Among 14 films that contain selenium, we search for one whose electron affinity is 4.128 eV within 0.040 eV. The candidates are calculated one by one with HSE06, using VASP. Structural relaxation was done beforehand with PBE. From earlier calculations, the band gap of each candidate is already known. The values are listed below.

```
candidate,crystal structure,film,band gap (eV)
HgSe(110),zinc blende,8.9 Å,1.266
Sn4PbSe5(100),I4/mmm,8.6 Å,1.300
Sc2GeTe2Se2(010),Imm2,8.7 Å,1.446
Sb2Te2Se(010),Cm,8.4 Å,1.429
ZnSe2(110),Pa-3,9.0 Å,1.815
Cd2SeS(11-20),R3m,4.3 Å,2.918
SnPb2Te2Se(10-10),P-3m1,7.8 Å,1.114
ZnHgTeSe(11-20),R3m,8.8 Å,1.756
CdSe(10-10),–,"8 Å, Se at the surface",2.192
CuSbSe2(010),Pnma,10.1 Å,1.163
HfSiSe(100),P4/nmm,3.6 Å,0.465
Ge3TeSeS(010),Cm,8.0 Å,1.437
Pb5Te2Se3(100),C2/m,6.5 Å,0.811
CaSe(110),rock salt,6.3 Å,1.978
```

In films that contain selenium, as earlier results show, the electron affinity mostly decreases as the band gap becomes larger. This served as our guide in the search. The first candidate is ZnHgTeSe(11-20), and its electron affinity comes out as 4.023 eV. Too low, so we move to a smaller band gap. The candidate Sc2GeTe2Se2(010) has 1.446 eV and gives 3.816 eV. Against expectation, Sc2GeTe2Se2(010) took us further from the target. The band gap is clearly not the only factor, so we keep searching. To bring the value up, we take SnPb2Te2Se(10-10), which has a smaller band gap (1.114 eV). This gives 3.968 eV. A straight-line estimate through the latest two results gives a band gap of about 0.765 eV. Of the candidates not yet calculated, Pb5Te2Se3(100) lies nearest, at 0.811 eV, and yields 4.114 eV. This crystal therefore meets the requirement, which completes the search after four runs.